Goal: an effective hole mass of 0.446 mₑ ± 0.005 mₑ for GeS (Pnma), by varying the biaxial strain in the (100) plane. Calculations: LDA, SIESTA. Before these calculations, the structures were relaxed using rev-vdW-DF2. The calculations can be run at -1.5, -1, -0.5 and 0 % and at no other setting.

At 0 %: 0.520 mₑ.

With the extreme setting the value is too high, which leaves settings on one side only. -1 % comes next and gives 0.443 mₑ.

This lies within the tolerance. Done after two runs.